Search for the pressure at which CaF2 (fluorite) reaches a given elastic constant C11

Goal: an elastic constant C11 of 203.66 GPa for CaF2 (fluorite), within 4.00 GPa, by varying the pressure. All runs use PET-OMAD-S in UPET. Runs are possible only at 0, 4, 8 and 16 GPa.

Run 1 at 4 GPa: 196.05 GPa.

To find the direction from a result that is too low, a second run is made at 0 GPa, giving 164.73 GPa.

The last step went the wrong way, so the next run is at 8 GPa, on the other side. It gives 206.44 GPa.

This is within the tolerance, so the search ends.

Interpolated setting for exactly 203.66 GPa: about 6.93 GPa.